### Matching a desired density across crystals of space group P6_3mc

The aim is to identify one of 15 crystals of space group P6_3mc with a density of 6.0 g/cm³, accurate to 0.3 g/cm³, and PBEsol calculations in VASP 6.6.1 are carried out candidate by candidate.

The mean atomic mass of every candidate is already known and is listed in the following table.

```
candidate  mean atomic mass (u)
LuScOs4                   163.5
MgCd4O5                    55.4
AlBiO4                     50.0
Mg2Pt3O8                   58.6
CuTeCN                     54.3
NdAgSn                    123.6
LuCuSn                    119.1
TaInC2                     79.9
Ge3Pb                     106.3
CdCo2O3                    46.4
LiSnN                      46.6
NaHgP                      84.9
HfSiO4                     45.1
YAuGe                     119.5
CsSnAs                    108.8
```

Since earlier results for crystals of space group P6_3mc show that those with a higher mean atomic mass mostly have a higher density, the mean atomic mass of each candidate offered a guide to where its density would lie. The first calculation, for LuScOs4, returns 16.3 g/cm³. As the result exceeds the target, the search turns to a crystal with a lower mean atomic mass, namely AlBiO4 (50.0 u), and obtains 3.2 g/cm³. A straight line through the last two points indicates a mean atomic mass of about 74.3 u, and TaInC2, whose mean atomic mass of 79.9 u is the nearest among the rest, returns 8.8 g/cm³. A straight line through the last two results puts the target at a mean atomic mass of about 65.0 u. Of the remaining candidates, Mg2Pt3O8 comes nearest with 58.6 u, and it gives 8.6 g/cm³. Too high a result leads next to CuTeCN, whose mean atomic mass of 54.3 u is lower, and the calculation gives 4.0 g/cm³. As the result falls short of the target, the search turns to a crystal with a higher mean atomic mass, namely MgCd4O5 (55.4 u), and obtains 6.0 g/cm³. As this result meets the target within the tolerance, this crystal is the one being looked for, and the search was complete after six runs.